Biaxial strain in the (10-10) plane needed for a given density in CrMoN2 (P-3m1)

The aim is to find the biaxial strain in the (10-10) plane at which CrMoN2 (P-3m1) has a density of 7.750 g/cm³, within 0.020 g/cm³. Method: SevenNet-l3i5 in SevenNet 0.13.0. Runs are possible only at the following settings: -3, -2, -1 and 0 %.

At -1 % the result is 7.785 g/cm³.

The current value is too high. It is known that stretching a crystal usually lowers its density. This points to 0 %, and the run there gives 7.710 g/cm³.

Between -1 % and 0 % the result crosses 7.750 g/cm³, yet neither setting lands within the tolerance. No setting in between is available. The nearest result is 7.785 g/cm³, from -1 %. Interpolating linearly gives about -0.5 %.